### Finding the right biaxial strain in the (100) plane for the mean nearest-neighbour distance of AlCu (C2/m)

This search looks for the biaxial strain in the (100) plane that gives AlCu (C2/m) a mean nearest-neighbour distance of 2.4908 Å, within 0.0020 Å. Each run is a calculation with PBE in VASP. Runs were possible at a fixed set of values, namely -2.4, -1.2, 0, +1.2 and +2.4 %.

The search begins at 0 %, which gives 2.4737 Å. A known effect guides the next step: stretching a crystal usually moves its atoms apart. The value so far is too low. So the search moves to +1.2 %. That run gives 2.4837 Å. Following a straight line through the last two points leads to about +2.1 %. The nearest setting on offer is +2.4 %, and it yields 2.4908 Å. That is within the tolerance, so the search ends here.